We have 15 crystals of space group P4/mmm to choose from. We want one with a mean nearest-neighbour distance of 2.1286 Å, give or take 0.0400 Å. Each candidate is calculated in turn with revPBE in SIESTA. The table below gives the known mean atomic mass of each candidate.

| candidate | mean atomic mass (u) |
|---|---|
| TiAl | 37.42 |
| CaTi2SnO6 | 35.05 |
| Al2Ir | 82.06 |
| TaNbRu2 | 119.00 |
| Ca2ZrSnO6 | 38.61 |
| Ti2SnPbO6 | 51.76 |
| TiTaC2 | 63.21 |
| Sr2ZrSnO6 | 48.12 |
| Co2Cu | 60.47 |
| TaCrC2 | 64.24 |
| GaTlBi2 | 173.02 |
| Nb2CN | 52.96 |
| InAu6Sn | 176.92 |
| Ba2ZrSnO6 | 58.06 |
| CrWO6 | 41.48 |

Among crystals of space group P4/mmm, a higher mean atomic mass mostly goes with a larger mean nearest-neighbour distance, according to earlier results. That helps us pick the next candidate.

1. We begin with TaCrC2 and get 2.1786 Å.
2. Too high. The next candidate should have a lower mean atomic mass. We choose Ba2ZrSnO6, whose mean atomic mass is 58.06 u, and get 2.2902 Å.
3. The result for Ba2ZrSnO6 moved away from the target. That goes against the rule of thumb. So the mean atomic mass is not all that counts. The search goes on. We are above the target. So we look for a lower mean atomic mass. CrWO6, at 41.48 u, gives 1.8543 Å.
4. From the last two results, a straight line points to a mean atomic mass of roughly 51.91 u. We take Ti2SnPbO6, with 51.76 u, as the closest. It gives 2.1489 Å.

It meets the target within the tolerance. We have found our crystal.